SiO2 (P6_222): setting the volume per atom by strain along [1-100] under uniaxial stress

The question is which strain along [1-100] under uniaxial stress brings the volume per atom of SiO2 (P6_222) to 14.17 Å³, within 0.01 Å³. Calculations with CHGNet 0.3.0 in the chgnet package answer it. The available settings are 0, +1.5, +3 and +4.5 %. No others can be run.

First setting: 0 %. Result: 14.06 Å³. The value so far is too low. It is known that stretching a crystal usually gives it more volume. This points to +3 %. The run there gave 14.17 Å³. The value falls inside the tolerance. The search took two runs in all.